Finding the biaxial strain in the (0001) plane that gives TiZn2 (P6_3/mmc) a chosen in-plane stress

For TiZn2 (P6_3/mmc), we search for the biaxial strain in the (0001) plane at which the in-plane stress equals 4.557 GPa within 0.500 GPa. All runs use PBEsol in GPAW 26.7.0. Runs are possible at -3, -1.5, +1.5 and +3 %, and at no other setting.

At +1.5 %, the first calculation yields 3.573 GPa. The current result is too low. We use the fact that more stretching needs more tensile stress and choose +3 % as the next setting. This run gives 6.233 GPa. We find no setting that satisfies the tolerance. The target 4.557 GPa falls between the results of the adjacent settings +1.5 % and +3 %. The nearer one is +1.5 %, at 3.573 GPa, and a straight line through both results crosses the target at about +2.1 %.